Among 13 crystals that contain cadmium, we look for one whose lattice thermal conductivity at 300 K is 10 W/(m K), to within 1 W/(m K). Each candidate is calculated separately with PBEsol, using the unnamed plane-wave code.

Before starting, it helps to recall the transverse speed of sound of the candidates, known from earlier calculations:

| candidate | structure | transverse speed of sound (km/s) |
|---|---|---|
| Mg2Zn2CdS5 | I-4m2 | 2.6 |
| Cd3HgTe2Se2 | P3m1 | 1.5 |
| Mg2CdSeS2 | Cmc2_1 | 2.2 |
| CdAg2GeTe4 | I-42m | 1.5 |
| Mg2ZnCdS4 | P3m1 | 2.4 |
| MgZnCd2O4 | Amm2 | 2.2 |
| GaCd2AgSe4 | I-42m | 1.7 |
| BeCd5Te4Se2 | P3m1 | 1.6 |
| CdGeAs2 | I-42d | 2.3 |
| Mg2Cd2TeS3 | R3m | 2.0 |
| MgCd4Te3Se2 | R3m | 1.6 |
| Cd6Te3Se2S | P3m1 | 1.6 |
| Zn3CdO4 | P-4m2 | 2.3 |

Earlier results for crystals that contain cadmium show that those with a higher transverse speed of sound mostly have a higher lattice thermal conductivity at 300 K. We use this to guide the choice of candidates. The calculation for GaCd2AgSe4 comes first and gives 2 W/(m K). That lies below the target, so we look for a higher transverse speed of sound. The choice is Mg2ZnCdS4, whose transverse speed of sound is 2.4 km/s, and the result is 8 W/(m K). From a linear estimate based on the last two runs, the target should lie at a transverse speed of sound near 2.6 km/s. The closest candidate left is Mg2Zn2CdS5, with 2.6 km/s. Its result is 10 W/(m K). This is close enough to the target, so we have found the crystal in question.